## What strain along [11-20] under uniaxial stress gives MgZn5Te3S3 (P3m1) the volume per atom we are after

We set out to find which strain along [11-20] under uniaxial stress gives MgZn5Te3S3 (P3m1) a volume per atom of 23.38 Å³, within 0.01 Å³, by calculating with PET-OMAD-S+D3(BJ) in UPET 0.3.1. The calculations can only be run at a fixed set of settings, however: -0.75, 0, +0.75 and +1.5 %.

The first run, at 0 %, gives 23.26 Å³.

Because stretching a crystal usually gives it more volume, a value that is too low points towards +0.75 %. Running that setting yields 23.32 Å³.

A straight line through the last two runs reaches the target at about +1.50 %. The nearest available setting is +1.5 %, which gives 23.38 Å³.

The result is within the tolerance, so the search finishes after three runs.